**Screening of crystals that contain sulfur for a given minimum direct gap**

Which of 9 crystals that contain sulfur has a minimum direct gap of 3.01 eV, within 0.05 eV? Candidates are run in turn with LDA in FLEUR. The geometries were taken from a previous relaxation with PBEsol. The table below gives the mean atomic mass of every candidate, known in advance.

| candidate | structure | mean atomic mass (u) |
|---|---|---|
| Zn6TeSe3S2 | P3m1 | 68 |
| Mg4Te2SeS | P-42m | 58 |
| LiLaSO | P4/nmm | 48 |
| ZnCd2Te2S | I-4m2 | 96 |
| BeCdSeS | P3m1 | 58 |
| PtTeS | F-43m | 118 |
| MgHgS2 | P3m1 | 72 |
| Mg3HgTe3S | P3m1 | 86 |
| Mg2TeS | P3m1 | 52 |

Earlier results for crystals that contain sulfur show that those with a higher mean atomic mass mostly have a smaller minimum direct gap. This guides the choice of candidates. The first candidate is Mg3HgTe3S. Its minimum direct gap comes out as 0.50 eV. The result is too low. LiLaSO, with a lower mean atomic mass (48 u), follows and gives 3.01 eV. This is the crystal that was looked for, and the search ends.